**Biaxial strain in the (001) plane needed for a given density in PdBi (Cmc2_1)**

For PdBi (Cmc2_1), the aim is to locate the biaxial strain in the (001) plane at which the density equals 12.50 g/cm³ within 0.01 g/cm³. The runs below were done with PET-OMAD-S in UPET 0.3.1. Calculations for this entry are available only at -0.5, 0, +0.5 and +1 %.

Starting at 0 %, the calculation gives 12.56 g/cm³. Given that stretching a crystal usually lowers its density, a result that is too high calls for a move toward +0.5 %. The run there gives 12.50 g/cm³. This result lies within the tolerance, and the search ends.